Question: which of 9 crystals that contain sulfur has a net spin moment per atom of 0.729 μB, within 0.020 μB? The net spin moment per atom is calculated with PBE in Quantum ESPRESSO 7.5, one candidate at a time. Structures come from an earlier relaxation with PBEsol.

Earlier calculations already provide the densities of states near the Fermi level of the candidates, shown here:

| candidate | DOS within 0.2 eV of the Fermi level (states/eV per atom) |
|---|---|
| VMnS2O2 (Pm) | 0.486 |
| Y2Fe2S3O3 (P-4m2) | 0.650 |
| Y2Co2S3O3 (P-4m2) | 0.636 |
| NbCrS4 (Cmmm) | 0.473 |
| Y2Cr2S3O3 (P-4m2) | 0.351 |
| Mg3CuS4 (P-6m2) | 0.655 |
| Li2TiNiS4 (P2/m) | 0.516 |
| Y2Mn2S3O3 (P-4m2) | 0.422 |
| InCo3BiS2 (R-3m) | 0.469 |

Since a higher density of states near the Fermi level has mostly meant a smaller net spin moment per atom for crystals that contain sulfur in earlier results, the next candidate is picked by its density of states near the Fermi level.

First candidate: Y2Co2S3O3, with a net spin moment per atom of 0.140 μB. To go up, the next choice is Y2Mn2S3O3, whose density of states near the Fermi level of 0.422 states/eV per atom is lower. It gives 0.734 μB. This crystal is the one the search was looking for.